Shear modulus across a set of crystals that contain titanium

We search 10 crystals that contain titanium for a shear modulus of 56 GPa, within 3 GPa, calculating one candidate at a time with SevenNet-0+D3(BJ) in SevenNet. The table below lists the formation energy of each candidate from earlier calculations.

| candidate | structure | formation energy (eV/atom) |
|---|---|---|
| MgZrTiO5 | Cmc2_1 | −3.127 |
| TiSiO4 | R-3m | −2.825 |
| Hf2Ti2Br3N4Cl | Pm | −1.746 |
| MgTiO3 | R3c | −3.043 |
| Ti2BrN2Cl | Pmm2 | −1.629 |
| Ti2Si3SnO12 | P1 | −2.652 |
| HfTiPb2O6 | Amm2 | −2.530 |
| HfTiSe4 | P2_1 | −1.133 |
| BaSrTiSnO6 | Pmmm | −2.800 |
| HfTi2SiO8 | C2/m | −3.089 |

The choice is guided by earlier results for crystals that contain titanium, in which a higher formation energy mostly coincides with a lower shear modulus.

The search begins with HfTiPb2O6. Its shear modulus is 39 GPa. This is too low, so a crystal with a lower formation energy is next: TiSiO4, with a formation energy of −2.825 eV/atom. It gives 28 GPa. Against the rule of thumb, the value for TiSiO4 departs from the target. The formation energy is therefore only a partial guide, and the search continues. Being below the target, this calls for a lower formation energy. MgZrTiO5, at −3.127 eV/atom, gives 57 GPa. This crystal meets the target of 56 GPa within the tolerance, and the search stops.